**Searching among films with (11-20) faces that contain antimony for a given electron affinity**

We have 10 films with (11-20) faces that contain antimony and want one with an electron affinity of 3.82 eV, allowing 0.04 eV. Calculations with HSE06 in VASP are made for one candidate at a time. Before these calculations, the structures were relaxed with a different method, PBEsol. We start from values of band gap that were already calculated for every candidate:

```json
[
  {"candidate": "B2SbAs(11-20)", "crystal structure": "R3m", "film": "8.9 Å", "band gap (eV)": 0.974},
  {"candidate": "AlSb(11-20)", "crystal structure": "–", "film": "11 Å, Sb at the surface", "band gap (eV)": 1.698},
  {"candidate": "B3BiSbAs(11-20)", "crystal structure": "P3m1", "film": "3.7 Å", "band gap (eV)": 1.708},
  {"candidate": "AlGaInSb3(11-20)", "crystal structure": "P3m1", "film": "8.9 Å", "band gap (eV)": 1.296},
  {"candidate": "Ga3SbAsP(11-20)", "crystal structure": "P3m1", "film": "6.1 Å", "band gap (eV)": 0.769},
  {"candidate": "SrCd2SbAs(11-20)", "crystal structure": "–", "film": "9 Å, As at the surface", "band gap (eV)": 1.065},
  {"candidate": "AlGaSbAs(11-20)", "crystal structure": "R3m", "film": "8.4 Å", "band gap (eV)": 1.444},
  {"candidate": "BiSb(11-20)", "crystal structure": "R3m", "film": "8.9 Å", "band gap (eV)": 0.338},
  {"candidate": "Al3Sb2As(11-20)", "crystal structure": "P3m1", "film": "4.2 Å", "band gap (eV)": 2.231},
  {"candidate": "AlIn2Sb2As(11-20)", "crystal structure": "P3m1", "film": "6.6 Å", "band gap (eV)": 0.680}
]
```

Among films with (11-20) faces that contain antimony, a larger band gap has mostly gone together with a smaller electron affinity in earlier results, and this guides our choice.

1. Starting with AlSb(11-20), we obtain 3.72 eV.
2. The value lies below the target. Moving to a smaller band gap, we calculate AlGaSbAs(11-20), whose band gap is 1.444 eV, and get 3.85 eV.

This is the crystal we were looking for, and the search ends here after two runs.